Selecting one of the crystals of three elements by its minimum direct gap

This section searches 10 crystals of three elements for a minimum direct gap of 2.13 eV, with a tolerance of 0.20 eV. The minimum direct gap is calculated for each candidate in turn, with TASK in GPAW 26.7.0. Structural relaxation was done beforehand with r2SCAN, a different method from that of the calculations themselves.

Below, each candidate is listed with its mean atomic mass, which is known beforehand.

\begin{tabular}{lrr}
\hline
candidate & structure & mean atomic mass (u) \\
\hline
GaBAs2 & P-4m2 & 58 \\
HfRuTe & half-Heusler & 136 \\
K3TeF & Pm-3m & 53 \\
SiGeO4 & P2\_1/c & 27 \\
ZrSeO & half-Heusler & 62 \\
Ge3Te2Se & C2/m & 92 \\
LiAlSe2 & R3m & 48 \\
NaMgSb & P4/nmm & 56 \\
TiGeO4 & Cmmm & 31 \\
Lu4Ti3O12 & R-3 & 54 \\
\hline
\end{tabular}

In earlier results for crystals of three elements, mean atomic mass and minimum direct gap have mostly moved in opposite directions, a higher mean atomic mass going with a smaller minimum direct gap. This helps decide which candidate to try.

The search starts with Ge3Te2Se, whose minimum direct gap comes out as 0.22 eV. Since the value is too low, the search turns to a lower mean atomic mass, choosing Lu4Ti3O12 (54 u). It gives 3.54 eV. On a straight line through the two latest results, the target corresponds to a mean atomic mass near 70 u. Next is ZrSeO, the closest of those left at 62 u. It gives 2.21 eV. This is the crystal the search was looking for, found after three runs.